To locate the pressure giving a mean nearest-neighbour distance of 2.24 Å (within 0.01 Å) for CoRuSi4 (R-3m), a series of PBEsol calculations was run in VASP. The grid of settings comprised 0, 5, 10 and 20 GPa only.

The search began at 0 GPa, where the value was 2.30 Å. The run so far had given a value that was too high. The next setting, 5 GPa, was taken on the side indicated because pressure usually brings the atoms closer together. It yielded 2.28 Å. The target had not yet been reached, although the last step went the right way, so the next run was made at 10 GPa, with the result 2.27 Å. A straight line through the last two runs reached the target at about 25.0 GPa. The nearest available setting was 20 GPa, which gave 2.24 Å. This lay close enough to the target of 2.24 Å, and the search stopped after four runs.

In the order of execution, the runs described in this section were as follows.

| pressure (GPa) | mean nearest-neighbour distance (Å) |
|---|---|
| 0 | 2.30 |
| 5 | 2.28 |
| 10 | 2.27 |
| 20 | 2.24 |